Matching a target Young's modulus within a set of crystals that contain cadmium

Among 14 crystals that contain cadmium, one with a Young's modulus of 57.49 GPa ± 3.00 GPa is sought. Each candidate is calculated in turn, using PET-OMat-S in UPET. For each candidate, the volume per atom is already available from earlier calculations. Values are listed below.

<table>
<tr><th>candidate</th><th>structure</th><th>volume per atom (Å³)</th></tr>
<tr><td>Cd3Ni4Ge3</td><td>P2/m</td><td>16.08</td></tr>
<tr><td>CdFe6Si</td><td>R-3m</td><td>12.27</td></tr>
<tr><td>Mg3Zn2Cd5Se4S6</td><td>P1</td><td>25.29</td></tr>
<tr><td>BeCd5Te4Se2</td><td>P3m1</td><td>31.83</td></tr>
<tr><td>MnCdS2</td><td>C2/m</td><td>19.29</td></tr>
<tr><td>ZnBe2CdTeSe3</td><td>Cm</td><td>23.00</td></tr>
<tr><td>Cd2SnTe2Se</td><td>P-3m1</td><td>28.27</td></tr>
<tr><td>Sr3CdFe2O6</td><td>C2/m</td><td>14.90</td></tr>
<tr><td>Cd2Hg6Se3S5</td><td>P3m1</td><td>28.18</td></tr>
<tr><td>Ca2MgCdO4</td><td>P3m1</td><td>15.42</td></tr>
<tr><td>Cd2AsCl</td><td>P3m1</td><td>31.23</td></tr>
<tr><td>Cd2Pt10AsP</td><td>I4/mmm</td><td>16.44</td></tr>
<tr><td>ZnBe2CdTe2Se2</td><td>Cm</td><td>24.44</td></tr>
<tr><td>Cd3Cu3SeS5</td><td>Cm</td><td>22.12</td></tr>
</table>

The choice relies on earlier results for crystals that contain cadmium: where the volume per atom is larger, the Young's modulus is mostly lower.

Starting with Cd3Cu3SeS5, the calculation gives 38.22 GPa.

Below target. MnCdS2, whose volume per atom is smaller at 19.29 Å³, gives 55.51 GPa.

This crystal is the one sought. Search complete.